Crystals that contain ruthenium: selection of a crystal with a given mean nearest-neighbour distance

The aim is to identify which of 8 crystals that contain ruthenium has a mean nearest-neighbour distance of 2.336 Å, within 0.010 Å. The mean nearest-neighbour distance is calculated for one candidate at a time with PBE in VASP.

The candidates and their previously known mean atomic masses are as follows.

```
candidate,mean atomic mass (u)
RuW3 (P2/m),163.15
TaV2RuCN3 (P3m1),54.74
Ta3Al3Ru2 (Pmm2),103.24
Co3Ni3Ru2 (P-4m2),69.38
Ta2RuW (P4/mmm),161.70
NbRuC (P-62m),68.66
Zr3Ru2WSi3 (Amm2),82.66
CoRu2Mo (P4/mmm),89.26
```

Among crystals that contain ruthenium, a higher mean atomic mass has mostly been found together with a larger mean nearest-neighbour distance in earlier results, and the search is guided accordingly.

1. The search begins with TaV2RuCN3, giving 2.106 Å.
2. To bring the value up, the next pick had a higher mean atomic mass. It was Ta3Al3Ru2, whose mean atomic mass was 103.24 u, and the result was 2.670 Å.
3. Joining the last two results by a straight line, the target corresponds to a mean atomic mass of approximately 74.52 u. The calculation for Co3Ni3Ru2, the nearest remaining candidate at 69.38 u, gave 2.542 Å.
4. Since the value was above the target, NbRuC was tried next, with a lower mean atomic mass of 68.66 u. The result was 2.341 Å.

This is within the tolerance of the target, so this crystal is the one sought, and the search was ended after four runs.